## Screening of crystals of three elements for a given density

Objective: a density of 2.835 g/cm³ ± 0.090 g/cm³ among 10 crystals of three elements. Method: SevenNet-l3i5 in SevenNet, one candidate per run. The known mean atomic mass of each candidate is listed below.

```
candidate  structure  mean atomic mass (u)
Cs3NbO8        I-42m                  51.6
CuBC           P-6m2                  28.8
Hf2GeO6         C222                  58.4
LaTaO4        Cmc2_1                  64.0
Si2GeO6         C222                  25.0
VSiGe           F222                  50.6
ScAlN2          R-3m                  25.0
Ag3AsO4        P-43n                  57.8
VGaC2           P3m1                  36.2
SrHgO2          R-3m                  80.1
```

Earlier results for crystals of three elements show that those with a higher mean atomic mass mostly have a higher density. This guides the choice of candidates. LaTaO4 is calculated first and gives 7.560 g/cm³. Above target. The next candidate, Si2GeO6, has a lower mean atomic mass of 25.0 u and returns 2.788 g/cm³. The value agrees with 2.835 g/cm³ within tolerance, which identifies this crystal as the one being searched for.